Using the unnamed code with HSE06, we calculate the elastic constant C11 of 13 crystals that contain germanium one at a time, until one reaches 103.43 GPa within 10.00 GPa. The table below lists the volume per atom for each candidate, as known from earlier calculations.

```
candidate  structure  volume per atom (Å³)
MnCoRhGe       F-43m                 13.13
SrPdGe3         I4mm                 20.63
SrCuPdGe2      I-4m2                 19.36
TiMnIrGe       F-43m                 13.22
ZrCoGe2       P4/nmm                 15.84
NbGe2         P6_222                 15.97
NbRuGe         P-6m2                 15.13
ZrMnIrGe       F-43m                 14.79
BaAuSi2Ge       I4mm                 21.28
SrZnCuGe2      I-4m2                 19.51
FeCo2Ge      Heusler                 11.69
Ba6SiGeO2     P4/mmm                 30.87
CdGeSe2       P4/mmm                 22.54
```

Earlier results for crystals that contain germanium show that those with a larger volume per atom mostly have a lower elastic constant C11. This guides the choice of candidates. A first run on SrCuPdGe2 yields 144.61 GPa. Above target, so we choose a larger volume per atom. SrPdGe3 (20.63 Å³) gives 97.79 GPa. Here the search ends, since this is the crystal that was looked for.